Adjustment of biaxial strain in the (100) plane to set the mean nearest-neighbour distance of Si3Ge3SnC (Cm)

At which biaxial strain in the (100) plane does the mean nearest-neighbour distance of Si3Ge3SnC (Cm) come to 2.196 Å, within 0.001 Å? Runs with PBEsol in GPAW were made to find out. No runs were possible between or beyond the listed settings, which were 0, +0.5, +1 and +1.5 %.

The run at 0 % came first and gave 2.186 Å.

Because stretching a crystal usually moves its atoms apart and the value so far was too low, the setting +1 % was tried next. It gave 2.196 Å. This was within the tolerance, and the search ended after two runs.